The question is at which biaxial strain in the (0001) plane the mean nearest-neighbour distance of NaAlO2 (R-3m) reaches 2.0579 Å, within 0.0030 Å. I answered it with PBE calculations in VASP. You can't pick an arbitrary value here. Runs are possible only at -2.4, -1.2, 0, +1.2 and +2.4 %.

The run at +2.4 % is the starting point, and it yields 2.0848 Å.
At this point the result is too high. The physics helps here: stretching a crystal usually moves its atoms apart. So +1.2 % is the sensible next step, and it returns 2.0713 Å.
A straight line through the last two runs reaches the target at about 0.0 %. The nearest available setting is 0 %, which gives 2.0579 Å.
The result is within the tolerance around the target, which ends the search after three runs.